A value of the biaxial strain in the (0001) plane is looked for at which the band gap of Y2Sc2GaN5 (R3m) lies within 0.01 eV of 0.60 eV. The calculations are done in VASP with MS2. For the relaxation of the crystal structures, which was done before these calculations, PBEsol had been used. Runs are restricted to a fixed set of settings, namely -3, -2, -1 and 0 %.

At 0 %, the first run gives 0.65 eV. The search was started at an extreme setting, and the result came out too high. Only one direction is left open. With −1 %, the next run yields 0.64 eV. The target has not yet been reached, although the last step went the right way. A run further on, at −3 %, gives 0.50 eV. If a straight line is drawn through the last two results, the target is reached at about −1.6 %. The run is made at the nearest available setting, −2 %, and gives 0.60 eV. The result is close enough to the target, 0.60 eV, and no further runs are needed. In total, four runs were made.